Among 10 crystals of space group R32, a crystal is sought with a Young's modulus of 53.7 GPa, within a tolerance of 10.0 GPa. The Young's modulus of each candidate is calculated in turn with PET-MAD-S 1.6, using UPET.

The table below lists the volume per atom of each candidate, taken from earlier calculations.

```
candidate    volume per atom (Å³)
AlInS3                     19.684
BaSr2Pt3Sb3                28.131
WMo2C3                     10.440
NaLiMo2O6                  10.801
Hf3W3Sb2                   18.550
Ti3W3Sb2                   16.729
TaW2N3                     10.351
InAg5                      18.060
Zr3Mo3Bi2                  19.585
Zr3W3Sb2                   18.907
```

In earlier results for crystals of space group R32, the volume per atom and the Young's modulus mostly move in opposite directions, those with a larger volume per atom having a lower Young's modulus. This serves as a guide to the choice.

For Hf3W3Sb2, the first candidate, the calculation yields 201.8 GPa.

Being too high, this value points to a crystal with a larger volume per atom. BaSr2Pt3Sb3, with 28.131 Å³, is calculated next and gives 56.3 GPa.

The result matches the target of 53.7 GPa, so this crystal is the one sought.